We look for the pressure that brings the volume per atom of Co2Ni6Si3Ge (P3m1) to 10.380 Å³, with a tolerance of 0.030 Å³, using PET-OMat-S calculations in UPET. Calculations are possible at 0, 5, 10 and 15 GPa, but not at any setting in between.

A first run at 10 GPa yields 10.602 Å³. The current value is too high, and pressure lowers the volume per atom. This points towards 15 GPa, where the result is 10.400 Å³. This result is close enough to the target, so no further runs are needed.